Here is how I searched 11 crystals of space group I-4 for a lattice parameter a of 5.8267 Å, within 0.0200 Å. The runs used HISS in the unnamed plane-wave code, one candidate at a time.

The table lists the mean atomic mass of each candidate. These values were known beforehand.

| candidate | mean atomic mass (u) |
|---|---|
| Cu2ZnSnSe4 | 78.4 |
| AlCu2BS4 | 36.6 |
| MgBeGe2As4 | 59.8 |
| Cu2ZnSnS4 | 54.9 |
| ZnAg2SnS4 | 66.0 |
| MgBePb2As4 | 93.4 |
| MgBeSi2As4 | 48.6 |
| MgCuAgSiSe4 | 67.5 |
| ZnCu2PbSe4 | 89.4 |
| LiGa2AgSe4 | 71.3 |
| ZnCuAgSnS4 | 60.5 |

Among crystals of space group I-4, a higher mean atomic mass mostly goes with a larger lattice parameter a. That guides the choice here.

First up was MgBeSi2As4. The result was 5.5535 Å. The value was too low, so the next candidate needed a higher mean atomic mass. LiGa2AgSe4 has 71.3 u. Its result was 5.9359 Å. From the last two results, a linear estimate suggests a mean atomic mass of about 64.8 u. So I ran ZnAg2SnS4, whose mean atomic mass of 66.0 u is closest. That gave 5.8224 Å. This one fits, so I stopped here.